SnBiSbTe4 (single layer): the strain along the line at right angles to a shortest lattice vector under uniaxial stress that gives the wanted band gap

At which strain along the line at right angles to a shortest lattice vector under uniaxial stress does the band gap of SnBiSbTe4 (single layer) come to 0.67 eV, within 0.01 eV? This is determined with PBE in GPAW 26.7.0. Calculations are available for 0, +1, +2 and +3 % only.

At +3 %, the first run yields 0.51 eV.

Since the value at the extreme setting was already too low, the search is limited to the settings on one side. +1 % is tried next and gives 0.67 eV.

With this, the tolerance is satisfied. In total, two runs were made.